The volume per atom of ZrRu (CsCl type) depends on the pressure, and PBE runs in SIESTA 5.4.2 are used to find where it reaches 16.852 Å³, within 0.030 Å³. Runs are available only at the following settings: 0, 2, 4 and 8 GPa.

The first run, at 0 GPa, gives 17.537 Å³.

2 GPa is chosen next because the value is too high and pressure lowers the volume per atom. The calculation returns 17.351 Å³.

From the last two runs, a linear estimate places the target at about 7.4 GPa. At 8 GPa, the nearest setting available, the result is 16.845 Å³.

The target of 16.852 Å³ is met within the tolerance after three runs.